Selecting from crystals of space group I4/mmm by volume per atom

Target: a volume per atom of 17.203 Å³, tolerance 0.800 Å³, among 11 crystals of space group I4/mmm. The calculations use PBE+D3(BJ) in VASP and treat one candidate at a time. For every candidate, the mean atomic mass is known in advance:

| candidate | mean atomic mass (u) |
|---|---|
| Rb2CdI2Cl2 | 86.86 |
| Au5HI4 | 149.35 |
| In | 114.82 |
| Au5HCl4 | 112.77 |
| NaSn2 | 86.80 |
| Zn4AsI5 | 97.09 |
| Hf2CO2 | 80.20 |
| TiF4 | 24.77 |
| CaSi2 | 32.08 |
| TlI3 | 146.27 |
| Sr3Co2Cl2O5 | 44.30 |

In crystals of space group I4/mmm, a higher mean atomic mass usually comes with a larger volume per atom, according to earlier results. The search relies on this.

The first calculation treats Zn4AsI5 and yields 30.025 Å³.

The result exceeds the target. We move to a lower mean atomic mass and pick CaSi2 (32.08 u), which gives 22.040 Å³.

That is too high, so the next candidate has a lower mean atomic mass: TiF4, at 24.77 u. It gives 12.691 Å³.

The search ends without a match. The results so far and the search rule place the wanted crystal at a mean atomic mass between 24.77 u and 32.08 u, but no untried candidate falls in that range. The closest result is that of TiF4, at 12.691 Å³.